To see where the product of resistivity and mean free path of Cu (fcc) comes to 6.532 ×10⁻¹⁶ Ω m² within 0.006 ×10⁻¹⁶ Ω m², I varied the biaxial strain in the (001) plane and calculated each case with r2SCAN in the unnamed code. The settings available to me are -1.6, -0.8, 0, +0.8 and +1.6 %, and nothing in between.

Starting at +0.8 %, I got a value of 6.594 ×10⁻¹⁶ Ω m². Since the value was too high and one run says nothing about the direction, I checked +1.6 % too and found 6.626 ×10⁻¹⁶ Ω m². A linear estimate from the two latest runs gives about -0.75 %. The nearest available setting is -0.8 %, and there the result was 6.531 ×10⁻¹⁶ Ω m². This meets the target of 6.532 ×10⁻¹⁶ Ω m² within the tolerance, and I ended the search after three runs.